Here we search 11 crystals that contain copper for one with a formation energy of −0.645 eV/atom, with a tolerance of 0.080 eV/atom. Each step is a PBE+U calculation in VASP 6.6.1 for a single candidate.

Each candidate's mean atomic mass is known in advance and appears in the table.

```
candidate,mean atomic mass (u)
BaGdCuTe3 (Cmcm),123.5
BaVCuF6 (P-31c),40.6
InCoCu2F7 (Imma),39.4
Eu2Cu3As4 (Ibam),88.2
TaV3Cu2O8 (R-3m),42.1
Sr2Ni2CuO5 (Cmmm),43.6
NaCrCu4F12 (Cmmm),31.0
Gd3CuSi2 (Pnma),98.6
Eu2CuAg11 (Pmc2_1),111.0
Cs3MnCuO4 (Cmcm),64.6
EuAl8Cu4 (I4/mmm),47.8
```

Earlier results tell us something helpful about crystals that contain copper: those with a higher mean atomic mass mostly have a higher formation energy. We let this guide the search.

1. We start with TaV3Cu2O8. The calculation gives −2.253 eV/atom.
2. Too low. The next candidate should have a higher mean atomic mass, so we take Eu2Cu3As4, at 88.2 u, and get −0.576 eV/atom.

This lies within the tolerance, so the search ends with this crystal.